**Selecting among lead-doped crystals by substitution energy**

Goal: a substitution energy of 1.5 eV, within 0.2 eV, among 10 lead-doped crystals. Candidates are calculated singly with PET-OMat-S in UPET 0.3.1.

Before the search, the distance to the site's neighbours of each candidate is known from previous calculations, as listed below.

```
candidate,crystal structure,defect,mean distance to neighbours (Å)
Al4As3P,P-43m,"Pb-doped, cell of 32 atoms",2.72
GaInN2,I-42d,"Pb-doped, cell of 32 atoms",2.20
Al2GaInP4,P-42m,"Pb-doped, cell of 32 atoms",2.62
Ga8SbAs7,R3m,"Pb-doped, cell of 48 atoms",2.76
Y2ScGaN4,R3m,"Pb-doped, cell of 32 atoms",2.36
InGaZnO4,R3m,"Pb-doped, cell of 28 atoms",2.19
ZrNbC2,P4/mmm,"Pb-doped, cell of 32 atoms",2.38
In4AsP3,R3m,"Pb-doped, cell of 32 atoms",2.70
AlGaO3,C2/m,"Pb-doped, cell of 30 atoms",2.15
GaIn2SbP2,P3m1,"Pb-doped, cell of 24 atoms",2.78
```

The choice of candidate rests on a trend from earlier results for lead-doped crystals. Those with a larger distance to the site's neighbours mostly show a lower substitution energy.

We start with Pb-doped ZrNbC2 and obtain 8.1 eV. The result is too high. With a larger distance to the site's neighbours of 2.78 Å, Pb-doped GaIn2SbP2 is next and gives 0.9 eV. The linear estimate from the last two results places the target near a distance to the site's neighbours of 2.75 Å. The closest candidate left is Pb-doped Ga8SbAs7 (2.76 Å), which yields 1.4 eV. This is the crystal sought. It was found after three runs.